For BN (zinc blende), the question is which biaxial strain in the (111) plane gives a volume per atom of 6.127 Å³, to within 0.020 Å³. It is answered with PBE calculations in VASP 6.6.1. No settings other than -1.5, 0, +1.5 and +3 % are available for calculation.

The first run, at 0 %, gives 5.957 Å³. The value so far is too low. Since stretching a crystal usually gives it more volume, the next setting is +1.5 %, which gives 6.123 Å³. That meets the target of 6.127 Å³ within the tolerance, and the search stops after two runs.